The aim was a Poisson's ratio of 0.1689 for ScS (rock salt), to within 0.0040, by adjusting the share of S replaced by N. The calculations used PET-OMAD-S in UPET. No settings other than 0, 25, 75 and 100 % can be used for the runs.

At 0 %, the calculation gives 0.2657. An extreme setting was used first, and the value it produced is too high. The remaining options are all on one side, so the next run is at 25 %, with the result 0.2299. Drawing a straight line through the two most recent points puts the target near 68 %, so the next run is at 75 %, the closest setting available, and it yields 0.1787. Still short of the target, though moving the right way. A run further along, at 100 %, gave 0.1699. This lies within the tolerance, so the search ends here.